The mean nearest-neighbour distance of C (diamond) depends on the shear strain between [110] and [001]. Using PBE+D3(BJ) in SIESTA, we search for the setting that brings it to 1.5367 Å, within 0.0020 Å. Only the settings 0, +1.8, +3.6 and +5.4 % can be used in the calculations.

The first run, at +3.6 %, gives 1.5271 Å.

Too low so far. To find out which way the value moves, we try +1.8 % and obtain 1.5378 Å.

The result falls within the tolerance, and the search stops after two runs.